## Finding the share of N replaced by C that gives ScN (rock salt) a set longitudinal speed of sound

We sought the share of N replaced by C at which the longitudinal speed of sound of ScN (rock salt) reached 8.96 km/s to within 0.06 km/s, using PBE calculations in the unnamed code. Runs were possible only at 0, 25, 50 and 75 %.

The search began at 0 %, with a result of 9.75 km/s. With the first run at one end of the range and its value too high, the remaining settings all lay on one side. We ran 50 % next and obtained 9.00 km/s. The run at 50 % gave 9.00 km/s, which met the target of 8.96 km/s, after two runs.